# Screening crystals of space group P3m1 for a target mean nearest-neighbour distance

Among 10 crystals of space group P3m1, we look for one whose mean nearest-neighbour distance is 2.53 Å, give or take 0.01 Å, using r2SCAN+D3(BJ) in VASP to calculate one candidate after another.

The mean atomic masses of all candidates are known from the start:

| candidate | mean atomic mass (u) |
|---|---|
| Ga3SbP2 | 65.48 |
| NbPt2Te3Se3 | 122.53 |
| Zn3In2S6 | 56.19 |
| Ta2MoSe4S2 | 93.09 |
| Al8Se5S3 | 44.18 |
| In8TeSe4S3 | 91.14 |
| W2MoS6 | 72.89 |
| NbRe3Se3S5 | 87.40 |
| HgPbS2 | 117.98 |
| Ga2B2PN3 | 29.26 |

A pattern from earlier results for crystals of space group P3m1 helps here: those whose mean atomic mass is higher mostly have a mean nearest-neighbour distance that is larger. The first candidate is Ga2B2PN3, with a mean nearest-neighbour distance of 1.87 Å. That is too low, so the next candidate should have a higher mean atomic mass: NbPt2Te3Se3, at 122.53 u. It gives 2.62 Å. A linear estimate from the last two results points to a mean atomic mass near 111.34 u. The closest remaining candidate is HgPbS2, with 117.98 u, and its result is 2.58 Å. The value is above the target, so the next choice is Ta2MoSe4S2, with a lower mean atomic mass of 93.09 u, and it gives 2.53 Å. This crystal meets the target, and the search stops here.